The task is to find a pressure for TaWAs2Cl2 (P-6m2). At that pressure, the mean nearest-neighbour distance should be 2.6335 Å, within 0.0020 Å. Calculations with optB88-vdW in CP2K 2026.2 answer this. The settings at which a calculation may be performed are restricted to 0, 2, 4, 6 and 8 GPa.

At 0 GPa, the first run yields 2.6492 Å. So far the result was too high. It is known that pressure usually brings the atoms closer together. That pointed to 2 GPa as the next setting. The run gave 2.6412 Å. A straight line through the last two runs reaches the target at about 3.9 GPa. The nearest available setting is 4 GPa. It gives 2.6334 Å. This result is within the tolerance. In total the search used three runs.

The next table gathers the runs. Each row is one run, in the order it was made.

```
pressure (GPa)  mean nearest-neighbour distance (Å)
0                                            2.6492
2                                            2.6412
4                                            2.6334
```